Target: a band gap of 1.11 eV (within 0.01 eV) for As3N5 (Imm2). The biaxial strain in the (100) plane is varied and each setting is calculated with LDA in Quantum ESPRESSO. Before these calculations, all structures had been relaxed with r2SCAN. The answer is limited to the computed settings, which are -2.4, -1.2, 0, +1.2 and +2.4 %.

The first run, at +2.4 %, gives 1.05 eV.

Because the first run, at the end of the range, gave too low a value, all remaining candidates lie on one side. The next is +1.2 %, with a result of 1.11 eV.

The result lies within the tolerance, and the search stops here.